# Search among crystals of space group I4_1/amd for a prescribed mean nearest-neighbour distance

From a set of 8 crystals of space group I4_1/amd, a crystal with a mean nearest-neighbour distance of 2.7665 Å, within 0.0500 Å, is to be found by successive optB88-vdW calculations with VASP 6.6.1. Known values of the mean atomic mass are given for all candidates in the following table.

| candidate | mean atomic mass (u) |
|---|---|
| TiNbN2 | 42.2 |
| TiAg | 77.9 |
| TiO2 | 26.6 |
| Sn | 118.7 |
| AlAg | 67.4 |
| YPO4 | 30.6 |
| HfSiO4 | 45.1 |
| LiAg | 57.4 |

In previous results for crystals of space group I4_1/amd, the mean atomic mass and the mean nearest-neighbour distance tend to rise together, so a higher mean atomic mass is taken to indicate a larger mean nearest-neighbour distance when candidates are selected. The search begins with Sn, for which a mean nearest-neighbour distance of 3.0781 Å is calculated. The value exceeds the target, so a candidate with a lower mean atomic mass is chosen. For TiAg (77.9 u), 2.8890 Å is obtained. The target is estimated at a mean atomic mass of about 51.5 u by a straight line through the last two points, and LiAg, with 57.4 u, is the closest remaining choice. It gives 2.7856 Å. The target of 2.7665 Å is thus met by this crystal, and no further candidates were examined.